### The volume per atom of Ga4BiAs3 (Pmm2) as a function of the pressure

Using PBEsol in GPAW 26.7.0, we seek the pressure for which the volume per atom of Ga4BiAs3 (Pmm2) comes to 23.016 Å³, allowing a tolerance of 0.100 Å³. Because the runs could be performed only at 0, 2, 4, 6 and 8 GPa, the search for the wanted value is restricted to these settings.

The search opens with a run at 0 GPa, which gives 24.962 Å³. The value so far was too high. Because pressure lowers the volume per atom, the next run used 2 GPa, which gave 24.214 Å³.

A straight line through the last two runs reaches the target at about 5.2 GPa. The nearest available setting is 6 GPa, which gives 23.024 Å³. That is close enough to the target of 23.016 Å³, and the search is complete after three runs.

The table below lists every run described above, in the order in which it was made.

```
pressure (GPa)  volume per atom (Å³)
0                             24.962
2                             24.214
6                             23.024
```